The target is a maximum zone-centre vibration frequency of 1112.25 cm⁻¹ for WO3 (P4/ncc), with a tolerance of 0.70 cm⁻¹. The biaxial strain in the (001) plane is varied, and each setting is calculated with HSE06 in the unnamed plane-wave code. Only the values -2, -1, 0 and +2 % can be sampled in the calculations.

A first run at 0 % yields 1109.84 cm⁻¹. Too low so far. To find the direction, a second run is made at +2 %, giving 1086.87 cm⁻¹. That step went the wrong way. Turning back, the run at -1 % gives 1110.07 cm⁻¹. The step went the right way. Going further, to -2 %, gives 1111.89 cm⁻¹. The result is within the tolerance, so the search stops. In total we made four runs.